For RbYCdN2 (P222), we searched for the biaxial strain in the (100) plane that brings the in-plane stress to 1.55 GPa, allowing a deviation of 0.20 GPa, using PBEsol as implemented in VASP. Runs are available at -2.4, -1.2, +1.2 and +2.4 % and at no other settings.

Beginning at +1.2 %, we find 1.08 GPa. The value so far is too low. Since more stretching needs more tensile stress, the next run moved to +2.4 %, which gave 2.07 GPa. None of the settings gives a result within the tolerance. The target, 1.55 GPa, falls between the results for +1.2 % and +2.4 %, which sit next to each other in the list. Of these, +1.2 % comes closer, with 1.08 GPa, while a straight-line estimate between the two gives about +1.8 %.